Finding the biaxial strain in the (001) plane that gives CdCu2SnO4 (C2/m) the wanted mean nearest-neighbour distance

Which biaxial strain in the (001) plane gives CdCu2SnO4 (C2/m) a mean nearest-neighbour distance of 1.9251 Å, within 0.0010 Å? Calculations with PBEsol in VASP will tell us. Our options for the calculation are -1.5, -0.75, 0, +0.75 and +1.5 %. Any answer has to be one of these.

First we try −1.5 %, which gives 1.9003 Å. With the value too low, and given that stretching a crystal usually moves its atoms apart, the next setting to try is −0.75 %. It gives 1.9059 Å. A straight line through the last two runs hits the target at about +1.82 %. The nearest available setting is +1.5 %, and there we get 1.9248 Å. Here the result is inside the tolerance, and the search is done after three runs.